The question here concerns SiO2 (rutile): what strain along [001] under uniaxial stress brings its band gap to 7.427 eV, give or take 0.040 eV? Calculations with HSE06@PBE, carried out in GPAW, provide the answer. Before these calculations, the crystal structures had been relaxed with a different method, namely PBEsol. The settings available for the runs are limited to 0, +1.5, +3 and +4.5 %.

We begin at 0 %, where the calculation yields 7.514 eV.

The first run already used a setting at one end of the available range, and its value came out too high. Only settings on one side of it are therefore left to try, so the search moves on to +3 %, which gives 7.098 eV.

The results at 0 % and +3 % fall on either side of the target. A run at +1.5 %, in between, yields 7.306 eV.

The search ends without a suitable setting. The results for the neighbouring settings 0 % and +1.5 % lie on either side of the target of 7.427 eV, but neither falls within the tolerance. The closer of the two is 0 %, with 7.514 eV, and a straight line between the two results would reach the target at about +0.6 %.